Among 17 crystals that contain aluminium, which reaches a shear modulus of 63.85 GPa to within 2.00 GPa? UPET 0.3.1 calculations with PET-OMat-S, one candidate at a time, will tell. Earlier calculations give the following formation energies for the candidates.

| candidate | structure | formation energy (eV/atom) |
|---|---|---|
| Al2Pt | I4/mcm | -0.715 |
| Ti3AlRu2 | P4/mmm | -0.587 |
| Al2B2P3N | Fmm2 | -0.322 |
| Al3As2P | Imm2 | -0.527 |
| Al3Sb2P | Imm2 | -0.275 |
| AlGa2As3 | Cm | -0.381 |
| Sr4Al3GaSi4H4 | P3m1 | -0.431 |
| Al4SbAsP2 | I-4 | -0.443 |
| Al5As4P | Imm2 | -0.507 |
| AlIn2BAs4 | P3m1 | 0.013 |
| Nb6AlPt | P-4m2 | -0.311 |
| YAl2InN4 | Pm | -1.009 |
| AlIn7Sb2P6 | Pm | -0.190 |
| Al3GaSbAs2P | Cm | -0.363 |
| Y3AlInN5 | R3m | -1.156 |
| AlInNi2Cu2 | P3m1 | 0.089 |
| AlGaIn2Sb4 | I-4 | -0.122 |

Guide for the choice: in earlier results for crystals that contain aluminium, the shear modulus was mostly lower where the formation energy was higher.

First run: Y3AlInN5, giving 72.21 GPa. The result is above the target. We move to a higher formation energy and take YAl2InN4 (-1.009 eV/atom), which gives 64.51 GPa. That is the crystal sought. Search complete after two runs.